## Screening crystals that contain iron for a target formation energy

This search covers 8 crystals that contain iron. The aim is a formation energy of -1.432 eV/atom, with a tolerance of 0.080 eV/atom, and the formation energy is computed with PBE+U in VASP for one candidate at a time. The mean atomic mass is already known for each candidate and is listed in the table below.

\begin{tabular}{lr}
\hline
candidate & mean atomic mass (u) \\
\hline
Fe2CoAg3O6 (C2/m) & 49.19 \\
K3FeAs2O8 (C2/c) & 32.21 \\
FeCoAs2O8 (C2) & 32.72 \\
LiFeNiF6 (P321) & 26.16 \\
GdTl6Fe6 (Immm) & 132.20 \\
Gd5In11Fe4Ni2 (Cmmm) & 108.64 \\
Cr8Fe3CoO16 (P-4m2) & 32.09 \\
MnFe8Co3O16 (P-4m2) & 33.37 \\
\hline
\end{tabular}

A useful guide comes from earlier results for crystals that contain iron: where the mean atomic mass is higher, the formation energy is mostly higher as well. The first candidate is K3FeAs2O8, and its formation energy comes out as -1.943 eV/atom. Too low. We therefore moved to a higher mean atomic mass and took Fe2CoAg3O6, with 49.19 u. It yields -1.159 eV/atom. Drawing a straight line through the last two results, we expect the target at a mean atomic mass of roughly 43.28 u. MnFe8Co3O16, with 33.37 u, is the nearest remaining candidate and gives -1.682 eV/atom. After three runs, we stop here without a suitable crystal. To meet the target of -1.432 eV/atom, the mean atomic mass should lie between 33.37 u and 49.19 u, as both our results and the search rule indicate. No remaining candidate has mean atomic mass in that interval. The closest we came was MnFe8Co3O16, with -1.682 eV/atom.